Determination of the strain along [010] under uniaxial stress at which WSiGe (Amm2) attains a target volume per atom

The aim was to find the strain along [010] under uniaxial stress for which the volume per atom of WSiGe (Amm2) equals 14.46 Å³ to within 0.01 Å³. To this end, SevenNet-l3i5 calculations were run with SevenNet. No runs can be carried out except at -1, 0, +1 and +2 %.

The starting point was +1 %, for which 14.53 Å³ was found.

A value that is too high has been obtained up to this point. Since stretching a crystal usually gives it more volume, the setting 0 % is selected next, and the result is 14.46 Å³.

The target of 14.46 Å³ is thus met within the tolerance, and the search is ended after two runs.